The aim was to find, among 10 crystals that contain phosphorus, a crystal with an effective hole mass of 0.188 mₑ within 0.006 mₑ. Calculations used revTPSS in VASP 6.6.1, one candidate after another. All structures were first relaxed with PBEsol. For each candidate, the minimum direct gap is known from earlier calculations, as shown in the following table.

```
candidate   structure  minimum direct gap (eV)
BaSnPCl           R3m                     1.17
Al2AsP          P-4m2                     1.44
AlGa2SbP2       I-4m2                     0.59
AlIn2AsP2        P3m1                     0.83
Al3In2AsP4        R3m                     1.83
Al2AsP            R3m                     2.24
MgCdGe2P4         I-4                     1.50
Ga2InAsP2        Imm2                     0.90
Al5Sb2As2P        R3m                     0.81
Ga2BP3           P3m1                     0.98
```

The choice of candidates followed a trend from earlier results for crystals that contain phosphorus. In these, the minimum direct gap and the effective hole mass mostly rise together.

We began with Al5Sb2As2P, which gives 0.252 mₑ.

The result exceeds the target. AlGa2SbP2, with its smaller minimum direct gap of 0.59 eV, gives 0.184 mₑ.

This is the crystal that was sought.